This section looks for the biaxial strain in the (11-20) plane that brings the volume per atom of TaNbC (P-3m1) to 14.20 Å³ within 0.03 Å³. Each run is an optB86b-vdW calculation in VASP. The settings we are able to run are -1.5, -0.75, 0, +0.75 and +1.5 %, and no others.

The first run, at 0 %, gives 13.91 Å³.

A value that is too low has to be corrected, and because stretching a crystal usually gives it more volume, the correction means going to +1.5 %. That run gives 14.20 Å³.

This value is close enough to the target, and we stop after two runs.